Selection of a crystal with a target electronic permittivity from crystals that contain titanium

Among 13 crystals that contain titanium, a crystal is sought whose electronic permittivity equals 6.91 to within 0.30. Candidates are calculated one after the other with PBEsol in VASP 6.6.1.

The following table lists the band gap of the candidates, taken from earlier calculations.

```
candidate     structure  band gap (eV)
MgTiO3              R32          2.760
SrCaTi2O6          P4mm          1.804
Ca2ZrTiO6          I4/m          2.877
TiSnO4            I-4m2          2.374
NaTi2BiO6          P4mm          2.370
TiGeO4            F-43m          4.378
HfTiO4           Pmc2_1          2.752
SrSc2TiO6          Imm2          2.760
TiC2O6               C2          3.285
TiNF       half-Heusler          1.535
KLaTi2O6          Fm-3m          1.747
TiO2           P4_2/nmc          2.398
TiNiGe     half-Heusler          0.647
```

Among crystals that contain titanium, a larger band gap has mostly gone with a lower electronic permittivity in earlier results, and the search makes use of this. Starting with SrCaTi2O6, the calculation gives an electronic permittivity of 6.00. With the value too low, TiNF is chosen next for its smaller band gap of 1.535 eV. Its result is 10.75. A straight line through the last two results puts the target at a band gap of about 1.752 eV. KLaTi2O6 comes nearest among those left, at 1.747 eV. It gives 6.76. This crystal is the one looked for, and no further candidates need to be examined.